Finding the biaxial strain in the (0001) plane at which GaP (wurtzite) reaches a given band gap

A value of the biaxial strain in the (0001) plane is looked for at which the band gap of GaP (wurtzite) lies within 0.04 eV of 1.59 eV. The calculations are done in ABINIT with G0W0@PBE. Before these calculations, the crystal structures had been relaxed with PBE. Runs are restricted to a fixed set of settings, namely 0, +1, +2 and +3 %.

The first run is made at 0 %, and a value of 1.91 eV is obtained. A value that is too high was found at the first setting, which lies at the edge of the available range. All remaining candidates are on one side of it. +1 % is therefore chosen, and the result is 1.72 eV. The next setting is found with a straight line through the last two runs, which meets the target at about +1.7 %. At +2 %, the nearest setting available, a value of 1.52 eV is obtained. Settings +1 % and +2 % are neighbours, and their results enclose the target, 1.59 eV. Neither of them is close enough, so the search ends without a match. The best result, 1.52 eV, is given by +2 %. By linear interpolation, the target would be reached at about +1.6 %.